**Crystals that contain oxygen: screening by effective electron mass**

The aim is to identify, among 10 crystals that contain oxygen, a crystal with an effective electron mass within 0.020 mₑ of 0.536 mₑ. The effective electron mass is obtained with PW91 in SIESTA for a single candidate at a time. Before these calculations, the structures were relaxed with a different method, PBE.

The table below gives, for each candidate, the minimum direct gap obtained in earlier calculations.

| candidate | structure | minimum direct gap (eV) |
|---|---|---|
| AlGa2InO6 | R3 | 2.49 |
| Sr2TiSnO6 | P4/m | 2.85 |
| MgZnSn2O6 | Cm | 1.67 |
| Hf3GeO8 | Pmmm | 1.22 |
| TaNbAg2O6 | C2/c | 2.28 |
| Zr4BiSb3O14 | R-3m | 2.08 |
| Sr3Zr2HfO9 | P-3m1 | 3.57 |
| Si4BiSb3O14 | R-3m | 2.42 |
| CaHfAl2O6 | Imm2 | 4.15 |
| In2Cd3GeO8 | Cm | 0.44 |

Earlier results for crystals that contain oxygen show that those with a larger minimum direct gap mostly have a larger effective electron mass. This guides the choice of candidates. For CaHfAl2O6, the first candidate, the calculation yields 1.152 mₑ. Since the value is too high, Zr4BiSb3O14 is calculated next, its minimum direct gap (2.08 eV) being smaller. The result is 0.548 mₑ. This crystal therefore meets the requirement, and the search ends.